Looking for the right maximum zone-centre phonon frequency without LO shift among crystals that contain indium

Here we have 10 crystals that contain indium, and we want the one whose maximum zone-centre phonon frequency without LO shift is 327 cm⁻¹, within 20 cm⁻¹. We'll compute maximum zone-centre phonon frequency without LO shift candidate by candidate with PBEsol in the unnamed plane-wave code. For each candidate, the bulk modulus is already known from earlier calculations, as shown in the table.

| candidate | bulk modulus (GPa) |
|---|---|
| InCuPd2 (P-6m2) | 138.2 |
| AlGa2InO6 (P-3m1) | 198.1 |
| Ga2In4As3N3 (P3m1) | 82.2 |
| In2Ir (I4/mcm) | 115.6 |
| Ga2InSbAs2 (P3m1) | 55.1 |
| In2O3 (R-3c) | 166.2 |
| In3As2P (Imm2) | 59.1 |
| Al5InP6 (C222) | 83.4 |
| GaInBiAs (R3m) | 47.6 |
| NaIn2 (P6/mmm) | 31.2 |

So to pick the next candidate, we lean on what earlier results show for crystals that contain indium: those with a higher bulk modulus mostly have a higher maximum zone-centre phonon frequency without LO shift.

Starting with GaInBiAs, the result is 234 cm⁻¹.

Too low. Next is Ga2In4As3N3, whose bulk modulus is higher at 82.2 GPa, and it gives 573 cm⁻¹.

Too high. Next is Ga2InSbAs2, whose bulk modulus is lower at 55.1 GPa, and it gives 244 cm⁻¹.

The linear estimate from the last two results says bulk modulus should be about 61.9 GPa. We take In3As2P, with 59.1 GPa, the closest left, and get 306 cm⁻¹.

Think of it as a window on bulk modulus, from 59.1 GPa up to 82.2 GPa. The results so far, together with the rule behind the search, say the crystal for 327 cm⁻¹ belongs in there. No candidate we still have untried is inside the window. In3As2P is the closest, with 306 cm⁻¹.